Which biaxial strain in the (0001) plane gives ZrPCl (P3m1) a strain normal to the plane of 0.7 %, within 0.1 %? Runs with PET-OMat-S+D3(BJ) in UPET settle this. Only -1.6, -0.8, +0.8 and +1.6 % may be used as settings for the runs.

Run 1 at +1.6 %: -1.1 %. At present the value is too low. It is known that a crystal that is stretched in a plane usually gets thinner across it, so the search moves to -0.8 %. This gives 0.4 %. A straight line through the two latest results meets the target near -1.28 %, so the next run is at -1.6 %: 0.7 %. The result agrees with the target of 0.7 % within the tolerance, so no further runs are needed.